Determination of the biaxial strain in the (0001) plane that yields a prescribed volume per atom in Ti3WC4 (R-3m)

The biaxial strain in the (0001) plane at which the volume per atom of Ti3WC4 (R-3m) reaches 10.00 Å³, within 0.03 Å³, is sought here by calculations with PET-OMat-S in UPET. The settings considered here are restricted to -2, -1, 0, +1 and +2 %.

An initial run is made at 0 % and results in 10.25 Å³. It is known that stretching a crystal usually gives it more volume. With the current value too high, the calculation was therefore repeated at -1 %, which yielded 10.11 Å³. A linear estimate from the last two runs places the target near -1.8 %. The closest setting available is -2 %, and it yields 9.98 Å³. This lies within the tolerance, and the search was concluded after three runs.